Target: a lattice parameter c of 16.747 Å for HfSiC2 (R3m), within 0.010 Å. Variable: pressure. Method: PBE in Quantum ESPRESSO. Only the following settings are available: 0, 3, 6 and 9 GPa.

At 0 GPa, the first run gives 16.824 Å.

Because pressure usually shortens the lattice parameters and the current value is too high, the next setting to try is 3 GPa. This yields 16.747 Å.

That meets the tolerance, and the search stops after two runs.